### Finding a crystal with a given elastic constant C44 among crystals of space group P4/mmm that contain oxygen

We want a crystal among 9 crystals of space group P4/mmm that contain oxygen whose elastic constant C44 is 32.81 GPa to within 2.00 GPa. Each candidate is calculated separately with SevenNet-l3i5 in SevenNet. The table lists the formation energy of each candidate, taken from earlier calculations.

| candidate | formation energy (eV/atom) |
|---|---|
| TiAlBi2O6 | −1.9809 |
| Ba2ScTaO6 | −3.1280 |
| Ba2SrHf3O9 | −3.3773 |
| NaLaZr2O6 | −3.0860 |
| NaLaHf2O6 | −3.2567 |
| BaSrTa2O6 | −2.8668 |
| NaLaTi2O6 | −3.0419 |
| ZrHfGe2O6 | −2.0293 |
| Rb2Sn2O5 | −1.4578 |

Earlier results for crystals of space group P4/mmm that contain oxygen show that those with a higher formation energy mostly have a lower elastic constant C44. This guides the choice.

BaSrTa2O6 is calculated first and gives 45.37 GPa.

To bring the value down, the next choice has a higher formation energy: TiAlBi2O6, with −1.9809 eV/atom, giving 60.58 GPa.

TiAlBi2O6 goes against the rule of thumb, since its result lies further from the target. The formation energy alone does not decide the outcome. To bring the value down, the next choice has a higher formation energy: Rb2Sn2O5, with −1.4578 eV/atom, giving 31.77 GPa.

With this result, the crystal fits the target of 32.81 GPa, and no further candidates are needed. The search took three runs.